This section follows a search among 11 crystals that contain zinc for a band gap of 3.85 eV, within 0.20 eV, in which the candidates are calculated one at a time with GLLB-SC in GPAW. The crystal structures used here had been relaxed beforehand with PBEsol.

Each candidate's mean atomic mass is known beforehand, as the following table shows.

```
candidate         structure  mean atomic mass (u)
Mg5Zn3Cd2Te10            Pm                 90.92
Zn3WN4               Pmn2_1                 54.50
LiZnP          half-Heusler                 34.43
MgZnCd2Te2S2             P1                 79.23
MgZn2CdSe4             P3m1                 72.92
Zn2HgS3               I-4m2                 71.25
Zn2SeS                  R3m                 60.45
ZnCdMo2O8                P2                 41.47
Ca2ZnF6                Immm                 28.84
ZnCd3Se2S2               Cm                 78.08
Zn3P2O8              P2_1/c                 29.70
```

Earlier results for crystals that contain zinc show that those with a higher mean atomic mass mostly have a smaller band gap. This guides the choice among the candidates. The first candidate is MgZn2CdSe4, whose band gap comes out as 2.02 eV. As the last result is too low, we move to Zn3WN4, whose mean atomic mass is lower at 54.50 u, and obtain 4.04 eV. This meets the target 3.85 eV within the tolerance, and the search among the crystals concludes after two runs.